Among 12 crystals of space group Cm, a crystal with a volume per atom of 11.0 Å³, within 0.7 Å³, is sought. The candidates are calculated individually with PET-OMat-S+D3(BJ) in UPET 0.3.1. Each candidate is listed below together with its known mean atomic mass.

| candidate | mean atomic mass (u) |
|---|---|
| In2BiSbTe6 | 132.60 |
| GeSnBi4Te8 | 146.29 |
| AlIn3As4 | 83.89 |
| Mg5PbTe2Se4 | 74.98 |
| ScAlIn2N4 | 44.70 |
| GaInSe2 | 85.62 |
| YSc5GaN7 | 34.39 |
| Cd4Te3Se | 113.93 |
| Sn3Se2S4 | 71.37 |
| Al3InAs4 | 61.93 |
| In6Te4Se3S2 | 100.02 |
| GaIn4P5 | 68.39 |

In earlier results for crystals of space group Cm, the mean atomic mass and the volume per atom mostly rise together, so that a higher mean atomic mass tends to accompany a larger volume per atom. This informs the choice of candidate.

GaInSe2 is calculated first. Its volume per atom is 27.1 Å³.

Since the value exceeds the target, the next candidate has a lower mean atomic mass. This is YSc5GaN7 (34.39 u), which yields 11.5 Å³.

This candidate satisfies the target within the tolerance, which completes the search after two runs.